I searched for the biaxial strain in the (001) plane at which the density of TiRuW2O8 (P2/m) is 7.87 g/cm³, give or take 0.01 g/cm³, using PBE in Quantum ESPRESSO 7.5. For the setting itself, the options are limited to 0, +1, +2 and +3 %.

The first run, at 0 %, gave 8.03 g/cm³. With the current value too high, and given that stretching a crystal usually lowers its density, the sensible next step was +2 %. It produced 7.92 g/cm³.

The last two runs, joined by a straight line, point to roughly +2.9 %. I used +3 %, the closest available, and it gave 7.87 g/cm³. That was close enough, so the search ended after three runs.